Finding the right strain along [100] under uniaxial stress for the minimum direct gap of Mg3Te2Se (Imm2)

In this part we want to find the strain along [100] under uniaxial stress at which the minimum direct gap of Mg3Te2Se (Imm2) reaches 2.040 eV, within 0.007 eV. To answer this we ran calculations with PBEsol+D3(BJ) in Quantum ESPRESSO 7.5. The structures we used were relaxed beforehand with a different method, PBEsol. Our choice was restricted to the settings we could actually run, which were -1.5, 0, +1.5 and +3 %.

The first run, at 0 %, gives 2.102 eV.

Since this is too high and we do not yet know which way the value changes, we also ran +3 %, which gives 2.187 eV.

Following a straight line through the two latest points, the target should be at roughly -2.2 %. At -1.5 %, the closest setting available, we get 2.037 eV.

That lies within the tolerance of the target, so no more runs are needed.